Picking out one of the crystals of space group C2 that contain germanium by its minimum optical phonon frequency

Our goal is a minimum optical phonon frequency of 115.1 cm⁻¹, within 4.0 cm⁻¹, among 11 crystals of space group C2 that contain germanium. We compute the minimum optical phonon frequency of one candidate after another with PET-MAD-S 1.6 in UPET. From earlier calculations, each candidate has the following bulk modulus:

```
candidate    bulk modulus (GPa)
Si2Ge3PbN8                201.9
TiTaSi2Ge2                143.7
Cd2Ge2AsP3                 67.8
Si3Ge3P8                   65.0
HfTiSi2Ge2                116.1
Si2Ge3SnN8                213.5
ZrSi2Ge3N8                188.8
ZrTi3Si4Ge4               114.7
Ge2Se3S                    21.8
TiNbSi3Ge                 142.1
Si3Ge3N8                  242.4
```

Among crystals of space group C2 that contain germanium, a higher bulk modulus mostly goes with a higher minimum optical phonon frequency, according to earlier results. This guides our next pick. We begin the search with Si3Ge3P8 and obtain 92.4 cm⁻¹. Too low. A higher bulk modulus should help, so we try ZrTi3Si4Ge4 (114.7 GPa) and get 97.9 cm⁻¹. Since the value lies below the target, we move to a higher bulk modulus and take TiTaSi2Ge2, at 143.7 GPa. It yields 115.1 cm⁻¹. That value matches the target, 115.1 cm⁻¹, and the search ends after three runs.